At which biaxial strain in the (0001) plane does BaTiO3 (R3m) reach a minimum direct gap of 2.411 eV, within 0.040 eV? We settle this with PBEsol calculations done in Quantum ESPRESSO 7.5. We can run the calculation at -3, -1.5, 0, +1.5 and +3 %, but not at settings between these values.

Our first calculation was done at +1.5 %. It gives 2.823 eV.

That is too high, and one run does not tell us which way to go, so we made a second run at -1.5 %. It gives 2.410 eV.

This lies close enough to the target value of 2.411 eV, so no further runs are needed.